### Matching the mean nearest-neighbour distance of TiNi (P4/nmm) to a goal through the biaxial strain in the (001) plane

We want to find the biaxial strain in the (001) plane at which TiNi (P4/nmm) has a mean nearest-neighbour distance of 2.5025 Å, give or take 0.0010 Å. To find it, we run optB86b-vdW calculations in VASP. The available settings are limited to 0, +1, +2 and +3 %.

The first run, at 0 %, gives 2.4873 Å. Our current value is too low, and stretching a crystal usually moves its atoms apart. The search therefore moves to +2 %, which gives 2.5029 Å. This lies within the tolerance around the target of 2.5025 Å, and the search stops after two runs.